Which of 11 films that contain tellurium has an ionisation energy of 5.14 eV (tolerance 0.04 eV)? Candidates are evaluated sequentially with LDA in GPAW. The calculations used structures relaxed at the PBE level. Earlier calculations give the band gap of each candidate:

```
candidate,crystal structure,film,band gap (eV)
MgCd2Te2Se(11-20),P3m1,9.1 Å,1.54
Y2Te2O(11-20),P-6m2,8.0 Å,0.82
Ge3TeSeS(010),Cm,4.0 Å,1.08
Pb2TeSe(11-20),R-3m,4.5 Å,1.31
Mg3TeSeS(11-20),P3m1,8.6 Å,2.14
Zn2Hg3Te4Se(010),Cm,4.5 Å,1.63
GeTe(001),Pnma,8.5 Å,0.68
MgPbTeSe(11-20),R3m,8.5 Å,1.50
CdTe(110),zinc blende,4.7 Å,1.81
Cd3Te2S(100),I-4m2,4.5 Å,1.65
CdPbTe2(100),Pmn2_1,4.6 Å,0.96
```

For films that contain tellurium, a higher ionisation energy is mostly found together with a larger band gap, according to earlier results. Candidates are chosen accordingly. Initial candidate: Y2Te2O(11-20), with 4.49 eV. The value falls short of the target. MgCd2Te2Se(11-20), whose band gap is larger at 1.54 eV, is calculated next. It gives 5.76 eV. A linear estimate in band gap gives about 1.19 eV. The best match left is Ge3TeSeS(010) (1.08 eV), with 5.12 eV. As this result lies within tolerance of the target value, this crystal is the one sought.